This brief searches 13 crystals that contain germanium for one whose density is 6.7 g/cm³, to within 0.1 g/cm³. Each candidate is calculated in turn with PBE, using VASP. Each candidate is listed here with its mean atomic mass, which needs no new calculation.

<table>
<tr><th>candidate</th><th>mean atomic mass (u)</th></tr>
<tr><td>Ga2GeTeSe (P4mm)</td><td>83.73</td></tr>
<tr><td>Ge2Sb2Se (P-6m2)</td><td>93.55</td></tr>
<tr><td>Ca2Ge2N (P6/mmm)</td><td>47.88</td></tr>
<tr><td>Sc4GeSe (I422)</td><td>55.24</td></tr>
<tr><td>Si4Ge (P-1)</td><td>36.99</td></tr>
<tr><td>Zr7Ge (Fm-3m)</td><td>88.90</td></tr>
<tr><td>GeSe5 (P4)</td><td>77.91</td></tr>
<tr><td>Mg2GeN (Immm)</td><td>33.81</td></tr>
<tr><td>HfGe4 (Im-3m)</td><td>93.80</td></tr>
<tr><td>Ge5S (P4/mmm)</td><td>65.87</td></tr>
<tr><td>Ge7I (R-3m)</td><td>79.41</td></tr>
<tr><td>Ru2SiGe3 (P4/mmm)</td><td>74.69</td></tr>
<tr><td>Mg4Ge3N (P-3m1)</td><td>41.14</td></tr>
</table>

Among crystals that contain germanium, a higher mean atomic mass mostly goes with a higher density, according to earlier results. The search uses this to choose the next candidate.

The first candidate is Ge5S, and its density comes out as 4.2 g/cm³.

This is too low, so a crystal with a higher mean atomic mass is tried next: HfGe4, whose mean atomic mass is 93.80 u. It gives 6.7 g/cm³.

That matches the target of 6.7 g/cm³, so this is the crystal that was sought.